Aim: among 9 crystals of space group P6/mmm that contain silicon, find one with a density of 1.0 g/cm³, within 0.1 g/cm³. Candidates are calculated one by one with PBE in VASP.

The table gives the known mean atomic mass for every candidate.

```
candidate  mean atomic mass (u)
ScSi8                     29.96
Al3Pd2Si                  53.65
BeSi2Br                   36.27
LiSi2B3                   15.92
WSi4B                     51.16
SiF5                      20.51
SiCl5                     34.22
NiMoSi3                   47.78
Li4Si                     11.17
```

Earlier results for crystals of space group P6/mmm that contain silicon show that a higher mean atomic mass mostly goes with a higher density, which guides the choice.

Starting with Al3Pd2Si, the calculated density is 3.2 g/cm³.

The result is too high. Next comes SiCl5, whose mean atomic mass is lower (34.22 u). It gives 1.9 g/cm³.

A straight line through the two latest results reaches the target at a mean atomic mass of about 20.77 u. Next is SiF5, the closest left at 20.51 u, giving 3.6 g/cm³.

SiF5 breaks the rule of thumb and moves away from the target. Since mean atomic mass is not all that counts, the search goes on. To come down, the next choice is Li4Si, whose mean atomic mass of 11.17 u is lower. It gives 1.0 g/cm³.

Li4Si gives 1.0 g/cm³ and meets the target, after four runs.